# Crystals with the zinc-blende structure: looking for a chosen elastic constant C11

This search covers 10 crystals with the zinc-blende structure. The goal is an elastic constant C11 of 173.7 GPa within 4.0 GPa, and we calculate candidates one at a time using PBEsol in GPAW.

From earlier calculations, the mean nearest-neighbour distance is already known for every candidate:

```json
[
  {"candidate": "GaAs", "mean nearest-neighbour distance (Å)": 2.46},
  {"candidate": "HgS", "mean nearest-neighbour distance (Å)": 2.55},
  {"candidate": "NiSe", "mean nearest-neighbour distance (Å)": 2.27},
  {"candidate": "AlP", "mean nearest-neighbour distance (Å)": 2.37},
  {"candidate": "InAs", "mean nearest-neighbour distance (Å)": 2.63},
  {"candidate": "TlAs", "mean nearest-neighbour distance (Å)": 2.69},
  {"candidate": "BAs", "mean nearest-neighbour distance (Å)": 2.07},
  {"candidate": "GaBi", "mean nearest-neighbour distance (Å)": 2.74},
  {"candidate": "AlAs", "mean nearest-neighbour distance (Å)": 2.46},
  {"candidate": "CuSe", "mean nearest-neighbour distance (Å)": 2.34}
]
```

For crystals with the zinc-blende structure, earlier calculations suggest that the mean nearest-neighbour distance and the elastic constant C11 tend to move in opposite directions: a larger mean nearest-neighbour distance mostly means a lower elastic constant C11. That guides which candidate to try.

We start with HgS, which gives an elastic constant C11 of 70.3 GPa.

That is too low, so a crystal with a smaller mean nearest-neighbour distance is next: BAs, whose mean nearest-neighbour distance is 2.07 Å. It gives 277.9 GPa.

From a straight line through the last two results, the target lies at a mean nearest-neighbour distance of about 2.31 Å. The best match left is CuSe, with 2.34 Å, and it gives 87.1 GPa.

Following a straight line through the two latest results, we aim for a mean nearest-neighbour distance of about 2.22 Å. That points to NiSe (2.27 Å), which gives 113.6 GPa.

No candidate left to try has a mean nearest-neighbour distance between 2.07 Å and 2.27 Å, which is where the results so far and the search rule place the wanted crystal. The search therefore ends without finding it. For reference, the closest value was 113.6 GPa, for NiSe.